Which of these 11 crystals that contain cadmium has a bulk modulus of 51 GPa, within 3 GPa? We calculate the bulk modulus one candidate at a time with PBE in the unnamed plane-wave code.

For each candidate, the mean nearest-neighbour distance is already known from earlier calculations, as listed here.

```
candidate,structure,mean nearest-neighbour distance (Å)
CdHg5S6,Pm,2.5856
V2Cd2O7,C2/m,1.8164
Li2CdSiS4,I-4,2.2801
Cd2TeSe,P-4m2,2.7447
CdTe,zinc blende,2.8657
Cd4Te2SeS,P2/m,2.8860
CdHg5Se6,Pm,2.7020
Mg3CdO4,P2/m,2.1659
MgZn3Cd2O6,P31m,2.0187
CdHg5Te6,Pm,2.8737
Cd6TeSeS4,C222,2.6098
```

For crystals that contain cadmium, earlier results point to a pattern: when the mean nearest-neighbour distance is larger, the bulk modulus is mostly lower. We choose candidates with that in mind. The first calculation, for MgZn3Cd2O6, gives a bulk modulus of 111 GPa. Since that is too high, we choose CdHg5Se6, with a larger mean nearest-neighbour distance of 2.7020 Å, and obtain 43 GPa. A linear estimate through the last two points suggests a mean nearest-neighbour distance near 2.6216 Å. Cd6TeSeS4, with 2.6098 Å, is the nearest candidate left, and it gives 48 GPa. This is the crystal we were after, found after three runs.